For CaPb2I6 (P3m1), the biaxial strain in the (0001) plane is sought at which the density equals 5.42 g/cm³ within a tolerance of 0.01 g/cm³. The calculations use PET-OMat-S+D3(BJ) in UPET 0.3.1. At settings other than -0.75, 0, +0.75 and +1.5 %, no runs could be done.

The calculation at -0.75 % serves as a starting point and gives 5.51 g/cm³. The current result is too high, and stretching a crystal usually lowers its density. This fixes the side on which the next setting is chosen. At 0 % the calculation gives 5.47 g/cm³. A straight line through the last two runs reaches the target at about +0.94 %. The nearest available setting is +0.75 %, which gives 5.42 g/cm³. With this value the tolerance is met, and the search is complete.

The runs are summarized below in the order in which they were performed.

| strain (%) | density (g/cm³) |
|---|---|
| -0.75 | 5.51 |
| 0 | 5.47 |
| 0.75 | 5.42 |